Adjusting the shear modulus of GeO2 (rutile) by varying the share of Ge replaced by W

The question is at which share of Ge replaced by W the shear modulus of GeO2 (rutile) reaches 106 GPa, within 5 GPa. Calculations with PET-OMAD-S in UPET provide the answer. Only the settings 0, 25, 50 and 75 % can be examined, as the runs are restricted to these values.

The value obtained at 0 %, the starting point, is 129 GPa. With the first run placed at one end of the range of settings and its result too high, the remaining candidates all lay on one side, and the following run, at 25 %, gave 118 GPa. Drawing a straight line through the last two points suggests a setting of about 52 %. The calculation at 50 %, the nearest possible value, gives 91 GPa. No available setting meets the target of 106 GPa within the tolerance. It falls between the results of the adjacent settings 25 % and 50 %, of which 25 % comes closest with 118 GPa. Linear interpolation between them places the target at roughly 36 %.